Using SevenNet-l3i5 in SevenNet 0.13.0, we calculate the maximum zone-centre phonon frequency without LO shift of 14 crystals of space group I4mm one by one until a value of 480 cm⁻¹, within 20 cm⁻¹, turns up. Below, each candidate appears with its mean atomic mass, which is already known.

| candidate | mean atomic mass (u) |
|---|---|
| FeCoNi | 58 |
| KLaIrO4 | 62 |
| CuAg2Mo2 | 94 |
| Sr3NbAlO7 | 41 |
| KCeIrO4 | 62 |
| InBiSeO2 | 87 |
| Mn2Ag3Pd3 | 94 |
| Ba3NbAlO7 | 54 |
| CoNiCu | 60 |
| TaNbMoC3 | 68 |
| Ca3NbAlO7 | 29 |
| BaNb2Al2Pb3O12 | 60 |
| TiTaNbN3 | 61 |
| BaSrIrO4 | 69 |

Among crystals of space group I4mm, a higher mean atomic mass has mostly gone with a lower maximum zone-centre phonon frequency without LO shift in earlier results, and this guides which candidate we try.

The calculation for Ba3NbAlO7, our first candidate, gives a maximum zone-centre phonon frequency without LO shift of 698 cm⁻¹.

The last value is too high. A higher mean atomic mass points to BaSrIrO4, at 69 u, which gives 583 cm⁻¹.

From the last two results, a linear estimate places the target at a mean atomic mass of about 82 u. Among the candidates left, InBiSeO2 with 87 u is nearest. It gives 484 cm⁻¹.

This is the crystal we were looking for, so the search ends here.